At what biaxial strain in its plane does SrZrTe6 (single layer) reach a film height of 9.085 Å, within 0.010 Å? Calculations with PBEsol in VASP 6.6.1 can answer that, as follows. The set of settings is fixed at 0, +1.2, +2.4 and +3.6 %, and runs outside that set are not possible.

Starting at 0 %, the calculation gives 9.159 Å.

The first run used a setting at one end of the range, and its value came out too high. That leaves only the settings on one side, so the next run uses +1.2 %. It gives 9.089 Å. That counts as a match for the target, and the search is finished after two runs.